### Search of crystals of space group I4_1md for a specified value of density

This section describes a search among 10 crystals of space group I4_1md for one whose density equals 7.4 g/cm³, within 0.2 g/cm³. Each candidate is calculated individually with PET-OMat-S in UPET. The table below gives the known mean atomic mass of every candidate.

```
candidate  mean atomic mass (u)
LaNiSi                       75
YAlGe                        63
LaInSb                      125
In2S3                        65
YRhAs                        89
LaIrGe                      135
SiCO4                        17
TiSiO4                       23
LaInAs                      110
LaAlGe                       80
```

Previous calculations on crystals of space group I4_1md show a tendency for the density to be higher when the mean atomic mass is higher. This tendency informs the choice of the next candidate. The first calculation is carried out for TiSiO4 and yields a density of 4.1 g/cm³. This is too low, so a crystal with a higher mean atomic mass is chosen next: YRhAs, with a mean atomic mass of 89 u. It gives 7.3 g/cm³. This crystal meets the criterion, and no further candidates need to be examined.